Sought is the share of Ga replaced by Al at which GaInN2 (Cm) has a band gap of 1.52 eV (within 0.04 eV). Calculations with r2SCAN in VASP are used for this. The crystal structures had been relaxed with PBE before these calculations. The runs are restricted to 0, 33.3, 66.7 and 100 %.

A first run at 66.7 % gives 1.27 eV. Too low a value is found, but one run does not show the direction. A second run at 33.3 % gives 0.97 eV. From a straight line through the last two results, the target is expected near 95 %. The run is made at 100 % and gives 1.52 eV. With this, the target of 1.52 eV is met within the tolerance, and the search is ended.